Task: find which of 11 crystals that contain niobium has a formation energy of -2.32 eV/atom, within 0.04 eV/atom. The formation energy is calculated for one candidate at a time with PBEsol in Quantum ESPRESSO 7.5.

For each candidate, the volume per atom from earlier calculations is as follows.

| candidate | volume per atom (Å³) |
|---|---|
| HfNb4N5 (Immm) | 10.695 |
| Nb2InC (P6_3/mmc) | 15.453 |
| NbRh (Pmma) | 15.390 |
| TiNbNi4 (F-43m) | 12.291 |
| Nb3CN2 (Immm) | 10.696 |
| TaNbP2 (Imm2) | 15.509 |
| NbGaO4 (P-4m2) | 10.133 |
| TiNbC (P3m1) | 13.216 |
| TiNb2CN2 (P-6m2) | 10.494 |
| TaNb7C4N4 (C2) | 10.938 |
| Ta2NbCN2 (Amm2) | 11.443 |

In earlier results for crystals that contain niobium, volumes per atom and formation energies mostly moved in the same direction: a larger volume per atom, a higher formation energy. This trend guides the selection here. Nb3CN2 is calculated first and gives -1.04 eV/atom. The result is too high. NbGaO4, with a smaller volume per atom (10.133 Å³), follows and gives -2.31 eV/atom. This is the crystal that was looked for, and the search ends.